We look among 9 crystals with the zinc-blende structure for one with a band gap of 1.54 eV, to within 0.10 eV. Each candidate is calculated separately with BLYP in VASP. For each candidate we already have the volume per atom from previous calculations, as listed here:

| candidate | volume per atom (Å³) |
|---|---|
| YSe | 34.20 |
| SiGe | 23.24 |
| MgO | 12.40 |
| ZnS | 21.28 |
| BeSe | 18.03 |
| BeS | 14.93 |
| GaAs | 25.28 |
| BN | 6.06 |
| AlSb | 31.74 |

For crystals with the zinc-blende structure, previous results indicate that the band gap mostly falls as the volume per atom rises: a larger volume per atom tends to mean a smaller band gap. The choice of candidate follows this trend. Run 1: SiGe, giving 0.63 eV. Too low. We move to a crystal with a smaller volume per atom, namely BeSe (18.03 Å³), which gives 3.01 eV. A straight line through the last two results suggests a volume per atom near 21.25 Å³. ZnS, at 21.28 Å³, is the nearest remaining candidate and yields 1.78 eV. Result of the search: no match. The values computed so far, read against the search rule, place the required volume per atom between 21.28 Å³ and 23.24 Å³. None of the candidates we have not yet tried lies in that range. The value for ZnS, 1.78 eV, was the closest.